The task is to find the pressure at which K2CuPbCl6 (Fm-3m) has a volume per atom of 26.8 Å³, within 0.1 Å³. The calculations use r2SCAN in VASP. Results can be obtained at 0, 0.5, 1 and 1.5 GPa only.

At 0 GPa, the first calculation gives 27.5 Å³. So far the value is too high. It is known that pressure lowers the volume per atom. This points to 1 GPa as the next setting. The result is 26.7 Å³. This matches the target of 26.8 Å³ within the tolerance. The search stops here.